At which biaxial strain in the (001) plane does the in-plane stress of Fe2CoNiB4 (Pm) come to -4.7 GPa, within 0.8 GPa? Calculations with PBE in the unnamed code are used to answer this. Calculations are available only at the following settings: -2, -1, +1 and +2 %.

A first calculation at +2 % gives 7.4 GPa.

As the result to date is too high, and because more stretching needs more tensile stress, the search moves to -1 %. This gives -4.1 GPa.

As this falls within the tolerance, the search is complete.